We sought the share of K replaced by Na at which the lattice parameter c of K2TeO3 (P-3) reaches 6.64 Å, within 0.04 Å, using PBEsol calculations in GPAW 26.7.0. The calculations are limited to 0, 25, 50, 75 and 100 %.

The first run, at 25 %, gave 6.71 Å. The result exceeded the target. A second run at 50 % was needed to see which way to move, and it gave 6.61 Å. This meets the tolerance. In total, the search required two runs. From interpolation between the runs, exactly 6.64 Å corresponds to about 42.5 %.